A band gap of 2.80 eV, within 0.10 eV, is the target for a search among 10 crystals of three elements. The calculations use PBEsol+U in Quantum ESPRESSO, one candidate after another.

The following table lists the mean nearest-neighbour distance for every candidate, taken from earlier calculations.

```
candidate,structure,mean nearest-neighbour distance (Å)
Zn4Se3S,P-43m,2.39
CuScO2,R-3m,1.90
Zr3SiO8,P-43m,1.90
ZnHg3Te4,Amm2,2.74
ScAuO2,R-3m,2.05
ZnHg3Se4,Amm2,2.56
HfTiO4,I-4m2,1.98
SnSiO4,F-43m,1.66
MgZnO2,P4/mmm,2.12
MgZn3Se4,P-4m2,2.46
```

Among crystals of three elements, a larger mean nearest-neighbour distance has mostly gone with a smaller band gap in earlier results, and the search uses this as a guide.

1. Starting with ZnHg3Te4, the result is 0.00 eV.
2. The result is too low. A crystal with a smaller mean nearest-neighbour distance follows, HfTiO4 at 1.98 Å, and gives 2.64 eV.
3. Since the value lies below the target, CuScO2 is chosen next for its smaller mean nearest-neighbour distance of 1.90 Å. It yields 2.82 eV.

The result lies within the tolerance, so this crystal is the one sought. The search took three runs.